Searching crystals that contain sulfur for a given mean nearest-neighbour distance

Which of 14 crystals that contain sulfur has a mean nearest-neighbour distance of 2.9980 Å, within 0.0300 Å? I calculate the mean nearest-neighbour distance with rev-vdW-DF2 in VASP, one candidate at a time.

The mean atomic mass of each candidate is already known and listed below.

| candidate | mean atomic mass (u) |
|---|---|
| NbW3TeSe4S3 (Cm) | 98.7 |
| PbS (rock salt) | 119.6 |
| W4Se5S3 (Cm) | 102.2 |
| NiPt3S4 (R3m) | 96.5 |
| WMo3S12 (P4) | 53.5 |
| BiSbSeS2 (R3m) | 94.8 |
| TaMoSe2S2 (P3m1) | 83.2 |
| Ga2SeS (C2/m) | 62.6 |
| Bi4Te3S3 (R3m) | 131.5 |
| BePbTeS (R3m) | 94.0 |
| CdSn3S4 (C2/m) | 74.6 |
| HgPbS2 (R3m) | 118.0 |
| Ti2VSe4S2 (P3m1) | 58.5 |
| W2SeS3 (Imm2) | 90.5 |

Among crystals that contain sulfur, earlier results show that a higher mean atomic mass mostly comes with a larger mean nearest-neighbour distance. So I use the mean atomic mass to decide which candidate to try.

I begin the search with W4Se5S3 and obtain 2.4686 Å. I need a higher value, so I go to a crystal with a higher mean atomic mass. For Bi4Te3S3, with 131.5 u, I get 2.9720 Å. So this crystal is the one I wanted, and I stop here.